Calculations with optB88-vdW in VASP 6.6.1 were used to locate the biaxial strain in the (010) plane at which the minimum direct gap of AlInB2N4 (Pm) came to 0.32 eV, within 0.03 eV. All calculations used structures previously relaxed with r2SCAN. Only the settings 0, +1, +2 and +3 % were available for the calculations.

We started at 0 % and obtained 0.94 eV. With the first result too high at an end of the available range, all remaining candidates lay on a single side. +1 % was tried next and gave 0.72 eV. A linear estimate based on the last two runs gave about +2.8 %, and the next calculation was made at the nearest setting, +3 %. It gave 0.30 eV. This value fell within the tolerance, so the search was concluded after three runs.